Using r2SCAN in VASP, the lattice parameter b of Ta3VSe10 (Amm2) is calculated at several values of the pressure until it comes to 8.67 Å, within 0.01 Å. Only the following settings can be run: 0, 0.5, 1 and 1.5 GPa.

The first run, at 0 GPa, gives 8.73 Å.

So far the result is too high. From physics we know that pressure usually shortens the lattice parameters. Following that, the next run is at 0.5 GPa, which gives 8.67 Å.

With this, the target 8.67 Å is met within the tolerance. The search is complete.